Which pressure brings the lattice parameter a of Zn4SeS3 (P-43m) to 5.190 Å, within 0.010 Å? Calculations with LDA in SIESTA can answer this. Calculations can only be run at the following settings: 0, 5, 10 and 15 GPa.

At 10 GPa, the calculation gives 5.230 Å.
Because pressure usually shortens the lattice parameters, and the current value is too high, the appropriate next step is 15 GPa. The run there gives 5.163 Å.
Between 10 GPa and 15 GPa, two adjacent settings, the result passes the target of 5.190 Å, but neither lies within the tolerance. The search therefore concludes without a match. The nearest result is that of 15 GPa, at 5.163 Å, and a straight line between the two results suggests the target would be reached at approximately 13.0 GPa.